# Setting the volume per atom of SiGe2C (P-4m2) by adjusting the strain along [100] under uniaxial stress

We want the strain along [100] under uniaxial stress at which SiGe2C (P-4m2) has a volume per atom of 17.23 Å³, give or take 0.01 Å³, and find it with optB88-vdW in VASP 6.6.1. Any answer must be taken from the settings that can actually be run, which are 0, +0.5, +1 and +1.5 %.

At +0.5 %, the first value obtained is 17.18 Å³. The value so far is too low. Since stretching a crystal usually gives it more volume, the next run moves to +1 %, which gives 17.23 Å³. The result lies within the tolerance, which ends the search after two runs.